The question addressed was which of 10 films with (10-10) faces that contain silicon would have a work function of 2.99 eV with a tolerance of 0.08 eV. Calculations with PBEsol in GPAW were performed on one candidate at a time.

Values of the mean nearest-neighbour distance for each candidate were available from earlier calculations and are listed in the following table.

| candidate | crystal structure | film | mean nearest-neighbour distance (Å) |
|---|---|---|---|
| VPtSi(10-10) | P6_3/mmc | 14.6 Å | 2.40 |
| Ta3Nb3Si2C4(10-10) | – | 8 Å, Si at the surface | 2.25 |
| Mg2Cu3Si(10-10) | P6_3/mmc | 4.3 Å | 2.52 |
| YAgSi(10-10) | P-62m | 18.0 Å | 2.73 |
| MoSiC2(10-10) | P6_3mc | 5.4 Å | 1.86 |
| LiYSi(10-10) | P-62m | 18.0 Å | 2.74 |
| WMoSi2(10-10) | P-3m1 | 8.1 Å | 2.46 |
| TaSiC2(10-10) | P6_3mc | 11.1 Å | 1.92 |
| HfSi(10-10) | NiAs type | 9.6 Å | 2.65 |
| Fe2Si(10-10) | P-3m1 | 10.1 Å | 2.34 |

In earlier results for films with (10-10) faces that contain silicon, crystals whose mean nearest-neighbour distance was larger mostly had a smaller work function. Candidates were chosen with this in mind. For VPtSi(10-10), the first candidate, the calculated work function was 5.06 eV. The value lay above the target, so the search moved to a larger mean nearest-neighbour distance. For LiYSi(10-10), with 2.74 Å, the calculation gave 2.98 eV. This crystal matched the target of 2.99 eV, and the search ended after two runs.